Finding a crystal with a given shear modulus among crystals of three elements

We look for a crystal with a shear modulus of 56 GPa, within 2 GPa, among 13 crystals of three elements. Each candidate is calculated separately with SevenNet-0, using SevenNet. The volume per atom of each candidate is already known from earlier calculations and is listed in the table below.

| candidate | structure | volume per atom (Å³) |
|---|---|---|
| NiCu2Sn | Amm2 | 13.8 |
| HfFeIr6 | Fm-3m | 14.8 |
| LaNbSe4 | C2/c | 27.4 |
| MnNi6Pt | Fm-3m | 11.6 |
| TaNb3O8 | Cmmm | 12.2 |
| Fe2CoPt | I4/mmm | 12.5 |
| K2ZnH4 | I4/mmm | 14.6 |
| HfZnO3 | R3c | 11.8 |
| Cd3Cu4O7 | Imm2 | 12.3 |
| TiIr3O8 | Cmmm | 11.0 |
| CaZnO2 | I4_1/amd | 12.2 |
| Ga6AsP5 | R3 | 21.3 |
| FeNi3B4 | Cm | 8.1 |

In earlier results for crystals of three elements, candidates with a larger volume per atom have mostly had a lower shear modulus. This is used here to narrow the choice.

The first calculation, for Fe2CoPt, yields a shear modulus of 34 GPa.

Since the last result is too low, FeNi3B4 is chosen next for its smaller volume per atom of 8.1 Å³. The calculation gives 64 GPa.

Joining the last two results with a straight line points to a volume per atom of about 9.3 Å³. Among those still untried, TiIr3O8 (11.0 Å³) is nearest, and its result is 67 GPa.

The result for TiIr3O8 went in the opposite direction to what the rule of thumb suggests, so the volume per atom is not the whole story. We go on with the search. To bring the value down toward the target, we move to a larger volume per atom with Cd3Cu4O7, whose volume per atom is 12.3 Å³. Its result is 24 GPa.

A straight line through the last two results puts the target at a volume per atom of about 11.3 Å³. Of the candidates left, MnNi6Pt (11.6 Å³) comes nearest, and it gave 56 GPa.

Its result matches the target of 56 GPa within the tolerance, so the search stops after five runs with this crystal.